**Density of LaYMgO4 (I4mm) as a function of pressure**

Calculations with MS2 in VASP 6.6.1 are used to find the pressure at which LaYMgO4 (I4mm) has a density of 6.13 g/cm³, within 0.01 g/cm³. No settings other than 0, 2, 4 and 6 GPa can be used for runs.

A first run is made at 0 GPa and gives 5.92 g/cm³.

The value obtained so far is too low. Since pressure raises the density, 4 GPa was run next, and 6.07 g/cm³ was obtained.

A straight-line estimate through the last two points gives about 5.6 GPa. The nearest available setting is 6 GPa, and it yields 6.14 g/cm³.

The result is close enough to 6.13 g/cm³, so the search is ended. In total, three runs were made.